At which biaxial strain in the (0001) plane does the minimum direct gap of SiC3 (R3m) reach 3.034 eV, within 0.009 eV? We answer this with PBEsol calculations in VASP. The calculations can be set up for the following settings and no others: -0.75, 0, +0.75 and +1.5 %.

The first run, at -0.75 %, gives 2.845 eV. The first result, taken at an end of the range, was too low. This leaves only one direction open. Running with 0 % gives 2.926 eV. The linear estimate from the last two runs is about +1.00 %. We use the closest setting, +0.75 %, and get 2.987 eV. A straight line through the last two runs reaches the target at about +1.33 %. The nearest available setting is +1.5 %, which gives 3.029 eV. The value is close enough to the target, so the search ends after four runs.